Which of the 10 films that contain nickel has a work function of 4.564 eV, within 0.040 eV? We calculate the work function of one candidate after another with PBE in Quantum ESPRESSO 7.5.

We begin from the mean nearest-neighbour distances obtained in earlier calculations, shown for each candidate in the table that follows.

```
candidate       crystal structure    film  mean nearest-neighbour distance (Å)
BaCoNiAs2(100)              I-4m2   8.1 Å                               2.5074
VNi4Mo(100)                  C2/m   6.3 Å                               2.5014
NiRu(11-20)                  R-3m   5.2 Å                               2.4760
NiSi(100)                    Pnma  10.4 Å                               2.2848
Ta4NiRu(100)                 I422   6.3 Å                               2.5645
AlNiCu(100)                  I4mm   5.9 Å                               2.4417
NiPdB(100)                 Pmn2_1   4.6 Å                               1.9736
Fe3Ni2(001)                  Immm  13.3 Å                               2.4517
MnNi2(110)                 I4/mmm   3.7 Å                               2.4008
ScNi2Si2(100)              I4/mmm   3.8 Å                               2.3061
```

To decide which candidate to try, we rely on earlier results for films that contain nickel, in which those with a larger mean nearest-neighbour distance mostly have a smaller work function. We start with Fe3Ni2(001) and obtain a work function of 4.405 eV. As this falls short, the next choice is MnNi2(110), whose mean nearest-neighbour distance of 2.4008 Å is smaller, and its result is 4.555 eV. The search is thus finished after two runs, since this crystal is the one we set out to find.